# Choice of pressure for a target lattice parameter a in HgH4C3I2N (P-1)

At what pressure does HgH4C3I2N (P-1) have a lattice parameter a of 4.429 Å, to within 0.020 Å? I find out with calculations in the unnamed plane-wave code, using rVV10. Only the settings 0, 2, 4 and 8 GPa are open to calculation.

The run at 2 GPa comes first and gives 4.297 Å. The value so far is too low. Since pressure usually shortens the lattice parameters, I move to 0 GPa, which gives 4.440 Å.

This is within the tolerance, so I stop here. If I interpolate between the runs, exactly 4.429 Å falls at roughly 0.15 GPa.